This search concerns 9 crystals of space group P3m1 that contain germanium, of which one with a band gap within 0.1 eV of 0.7 eV is to be found. Each candidate is evaluated separately in the unnamed plane-wave code with HSE06. Prior to these calculations, the structures had been relaxed using PBEsol.

The mean atomic mass of each candidate is already known and is listed below.

```
candidate,mean atomic mass (u)
MgGeAsN,46
SiGe3,61
Si2Ge,43
Si11Ge,32
MgZnGeO3,35
Zn2GeO3,42
MgGeBiN,80
Si3GeO8,24
MgGeN2,31
```

In earlier results for crystals of space group P3m1 that contain germanium, the mean atomic mass and the band gap mostly move in opposite directions: a higher mean atomic mass goes with a smaller band gap. This trend is used in selecting the next candidate. Starting with Zn2GeO3, a value of 1.1 eV was obtained. As the last result is too high, MgGeAsN, with a higher mean atomic mass (46 u), was calculated next and gave 1.6 eV. This step, with MgGeAsN, went the wrong way despite the rule of thumb, and the mean atomic mass alone clearly does not settle the matter. The search is continued. To bring the value down, the search moved to a higher mean atomic mass: SiGe3, with 61 u, gave 0.7 eV. The target of 0.7 eV is thereby met within the tolerance, and this crystal is identified as the one sought.